**Finding a target electron affinity among films that contain oxygen**

Which of these 11 films that contain oxygen reaches an electron affinity of 4.62 eV within 0.10 eV? Running them in turn with SCAN in VASP. Note on geometry. Relaxed earlier with PBEsol, a different method. Below is the band gap for every candidate, taken from earlier calculations.

```
candidate	crystal structure	film	band gap (eV)
Ta2O5(010)	Cmmm	19.5 Å	1.3
Zr3Se2O4(001)	–	8 Å, Se at the surface	1.1
GeSnO4(010)	P2_1/c	9.3 Å	2.2
ScAl3O6(0001)	–	9 Å, Sc at the surface	2.2
Na2ZnGeO4(110)	C222_1	10.9 Å	3.2
GaInO3(100)	C2/m	19.0 Å	2.3
CdGeSnO4(010)	–	10 Å, Ge at the surface	1.8
KIO3(010)	P2_1/m	9.6 Å	3.7
Mg4ZnO5(100)	C2/m	8.6 Å	0.4
TiO2(001)	Pnma	13.5 Å	3.0
YNbO4(001)	P2/c	5.3 Å	4.6
```

Among films that contain oxygen, earlier results link a larger band gap to a smaller electron affinity in most cases. The choice follows this. TiO2(001) first. Result: 3.88 eV. This is below the target, so a crystal with a smaller band gap is next: GaInO3(100), with 2.3 eV. It gives 4.70 eV. This crystal is the one we wanted. Search done after two runs.